Among 8 elemental crystals, we look for one with an estimated Vickers hardness of 9.50 GPa ± 0.10 GPa. Candidates are calculated one by one with PBE in GPAW 26.7.0. From earlier calculations, the candidates have the following bulk moduli:

<table>
<tr><th>candidate</th><th>bulk modulus (GPa)</th></tr>
<tr><td>Si (R-3)</td><td>80</td></tr>
<tr><td>Si (P6_3/mmc)</td><td>89</td></tr>
<tr><td>Ge (R-3)</td><td>55</td></tr>
<tr><td>Si (diamond)</td><td>89</td></tr>
<tr><td>Si (Cmcm)</td><td>77</td></tr>
<tr><td>Ge (P4_32_12)</td><td>52</td></tr>
<tr><td>Si (C2/m)</td><td>81</td></tr>
<tr><td>C (diamond)</td><td>435</td></tr>
</table>

Earlier results for elemental crystals show that those with a higher bulk modulus mostly have a higher estimated Vickers hardness. This guides the choice.

The first candidate is C. Its estimated Vickers hardness comes out as 78.28 GPa. Too high, so next a crystal with a lower bulk modulus: Si (R-3), at 80 GPa. It gives 9.54 GPa. With this result the target 9.50 GPa is met, and this crystal is the answer.